The aim is to find the strain along [100] under uniaxial stress at which the volume per atom of SiGeO4 (Cmmm) reaches 8.713 Å³, within 0.010 Å³. Calculations with PBEsol in SIESTA 5.4.2 are used to answer this. Because the runs were restricted to -1.5, -0.75, 0, +0.75 and +1.5 %, intermediate settings are not considered here.

A first calculation is made at 0 % and gives 8.756 Å³. As the result is too high and stretching a crystal usually gives it more volume, the search moves to -1.5 %. That run gives 8.661 Å³. The last two runs, joined by a straight line, point to roughly -0.68 %. Since -0.75 % is the nearest setting available, it is calculated next and gives 8.708 Å³. That value is acceptable, and the search is complete.

A complete record of the runs, in the order they were made, is given below.

| strain (%) | volume per atom (Å³) |
|---|---|
| 0 | 8.756 |
| -1.5 | 8.661 |
| -0.75 | 8.708 |